### Adjusting the strain along [11-20] under uniaxial stress to reach a target volume per atom in In2S3 (R-3c)

For In2S3 (R-3c), the aim was to find the strain along [11-20] under uniaxial stress at which the volume per atom reaches 22.003 Å³, to within 0.006 Å³. The calculations were made with PBEsol in VASP 6.6.1. Only the settings -1, -0.5, 0, +0.5 and +1 % can be run, and no values in between.

At −0.5 %, the first calculation gave 21.941 Å³. With the result too low, I relied on the fact that stretching a crystal usually gives it more volume. That points towards 0 %, which gave 21.971 Å³.

On a straight line through the two latest runs, the target falls at about +0.53 %. The run at +0.5 %, the closest available, gave 22.001 Å³. As this is within the tolerance, no further runs were needed. The search took three runs in total.